Among 13 crystals of three elements, a crystal with a band gap of 1.39 eV ± 0.10 eV is sought. Candidates are calculated one by one with PBEsol+D3 in SIESTA. All structures had been relaxed with PBE before these calculations.

The following table gives the mean atomic mass, known beforehand, for every candidate.

```
candidate  structure  mean atomic mass (u)
MgSiN2        Pna2_1                    20
Hg6SeS5         P3m1                   120
Zn3CdO4         P3m1                    47
ZnCdO2           R3m                    52
Ga2SbAs        P-4m2                    84
AlGa3P4         Amm2                    45
Ga2SbAs       Pmn2_1                    84
Al6As5P           Cm                    47
MgZnO2          P3m1                    30
Zn4Te3Se         R3m                    90
AlGaO3           R3c                    29
GaAlSb2          R3m                    85
AlGa3O6           Cm                    33
```

Among crystals of three elements, a higher mean atomic mass mostly goes with a smaller band gap, according to earlier results. The choice of the next candidate follows this trend. MgSiN2 is taken first. Result: 3.99 eV. Since the result exceeds the target, the search turns to Ga2SbAs (P-4m2), whose mean atomic mass is higher, at 84 u. Its result is 0.00 eV. Linear estimate from the last two points: target at a mean atomic mass of about 62 u. Closest remaining candidate: ZnCdO2, at 52 u. Result: 0.00 eV. The value is below the target. The next candidate, AlGaO3, has a lower mean atomic mass (29 u) and gives 3.51 eV. By a linear estimate, the target corresponds to a mean atomic mass of roughly 43 u. Of those left, AlGa3P4, at 45 u, is the closest and yields 1.44 eV. This meets the target within the tolerance, and the search among the crystals ends here.